Finding the biaxial strain in the (0001) plane that gives Ga4Se3S (P3m1) a chosen minimum direct gap

The target is a minimum direct gap of 0.94 eV for Ga4Se3S (P3m1), with a tolerance of 0.04 eV. We vary the biaxial strain in the (0001) plane and calculate each setting with LDA in VASP 6.6.1. Before these calculations, the structures were relaxed with a different method, PBE+D3(BJ). The choice is limited to -2, -1, 0, +1 and +2 %. Runs at other settings are not possible.

The search begins at 0 %, with a result of 0.69 eV. This is too low, and one run does not tell us which way to go, so a second run is made at +2 %. It gives 0.31 eV. A straight line through the last two runs reaches the target at about -1.3 %. The nearest available setting is -1 %, which gives 0.92 eV. That is close enough to the target of 0.94 eV, and the search stops after three runs.